Let us find, among 16 crystals that contain indium, one whose minimum direct gap is 3.074 eV within 0.100 eV. We calculate the candidates one by one with PBE in VASP. A relaxation with PBEsol provided the crystal structures for these calculations.

The candidates and their known mean atomic mass are as follows.

```
candidate   structure  mean atomic mass (u)
AlIn2Sb2P        Imm2                 88.52
YSc2In2N5        R-3m                 47.85
In2HgSe4         Aem2                106.59
Al3InN4          C2/m                 31.47
ScInO3       P6_3/mmc                 41.55
YSc5InN7           Cm                 37.61
ScInN2           R-3m                 46.95
InCuW2O8         C2/c                 56.17
AlInSe3           R3c                 75.74
Ga3In3WO12         R3                 48.92
InSbAsN           R3m                 81.38
ScInN2         Pna2_1                 46.95
ScGaInN3           Cm                 45.25
LaIn2SbO6         R32                 58.63
AlInO3             R3                 37.96
GaInN2           P3m1                 53.14
```

Among crystals that contain indium, a higher mean atomic mass has mostly gone with a smaller minimum direct gap in earlier results, which tells us where to look.

First up is LaIn2SbO6, with a result of 1.412 eV.

Since the result is too low, Al3InN4 comes next. Its mean atomic mass of 31.47 u is lower. The calculation gives 3.096 eV.

So this crystal is the one we were looking for.